We search 12 crystals of two elements for a crystal with a longitudinal speed of sound of 4.297 km/s, accepting deviations up to 0.100 km/s. Each candidate is calculated separately with PBE in CP2K 2026.2.

Earlier calculations provide the volume per atom for every candidate, and these values are collected in the table below.

<table>
<tr><th>candidate</th><th>structure</th><th>volume per atom (Å³)</th></tr>
<tr><td>Si2Sn</td><td>I-4m2</td><td>25.303</td></tr>
<tr><td>WMo</td><td>CsCl type</td><td>15.957</td></tr>
<tr><td>Ge3Sn</td><td>P-4m2</td><td>27.042</td></tr>
<tr><td>TiAl</td><td>P4/mmm</td><td>16.243</td></tr>
<tr><td>PdS</td><td>P4_2/mmc</td><td>19.524</td></tr>
<tr><td>TaGe</td><td>rock salt</td><td>18.169</td></tr>
<tr><td>SiGe9</td><td>Imm2</td><td>23.632</td></tr>
<tr><td>LuH2</td><td>fluorite</td><td>10.496</td></tr>
<tr><td>WC</td><td>rock salt</td><td>10.410</td></tr>
<tr><td>InPd</td><td>CsCl type</td><td>18.262</td></tr>
<tr><td>TiRu</td><td>CsCl type</td><td>14.628</td></tr>
<tr><td>CrN</td><td>I4/mmm</td><td>8.974</td></tr>
</table>

For crystals of two elements, earlier results indicate that a larger volume per atom mostly comes with a lower longitudinal speed of sound, so the next candidate is picked accordingly.

1. As the first candidate we take CrN. Its longitudinal speed of sound comes out at 8.657 km/s.
2. Because the last result is too high, we move to Ge3Sn, whose volume per atom of 27.042 Å³ is larger. The calculation yields 4.291 km/s.

With this value inside the tolerance, the crystal sought has been found, and the search ends after two runs.